Target: a minimum optical phonon frequency of 70.4 cm⁻¹, within 4.0 cm⁻¹, among 9 crystals of space group Pm. Candidates are calculated sequentially with PBEsol in the unnamed code. Each candidate's bulk modulus has already been calculated. The values are summarised in the table below.

<table>
<tr><th>candidate</th><th>bulk modulus (GPa)</th></tr>
<tr><td>Si7GeC8</td><td>218</td></tr>
<tr><td>In4SeS3</td><td>33</td></tr>
<tr><td>Al2Ga4SbN5</td><td>121</td></tr>
<tr><td>Al2Ga4SbAs5</td><td>65</td></tr>
<tr><td>Al2Ga4As3P3</td><td>78</td></tr>
<tr><td>HfSi4GeN8</td><td>199</td></tr>
<tr><td>Ta2WCN2</td><td>331</td></tr>
<tr><td>Al2Ga4SbP5</td><td>77</td></tr>
<tr><td>MgZnCd2S4</td><td>63</td></tr>
</table>

In earlier results for crystals of space group Pm, crystals whose bulk modulus is higher mostly have a minimum optical phonon frequency that is higher as well. This trend steers the search.

First, MgZnCd2S4 is calculated, giving 41.9 cm⁻¹.

The last result is short of the target, so the search moves to Al2Ga4SbN5, which has a higher bulk modulus (121 GPa). It returns 72.7 cm⁻¹.

This crystal meets the target of 70.4 cm⁻¹, which concludes the search after two runs.